The question is at which pressure the lattice parameter c of LuTaO4 (P-4m2) reaches 5.2252 Å, within 0.0080 Å. We answer it with PET-OMat-S calculations in UPET. Only 0, 3, 6 and 12 GPa are possible settings for a run here.

We start at 0 GPa and get 5.3153 Å. So far the result is too high. The physics helps here: pressure usually shortens the lattice parameters. Following that, we run 6 GPa and obtain 5.2276 Å. So 6 GPa does it, giving 5.2276 Å. In total we needed two runs.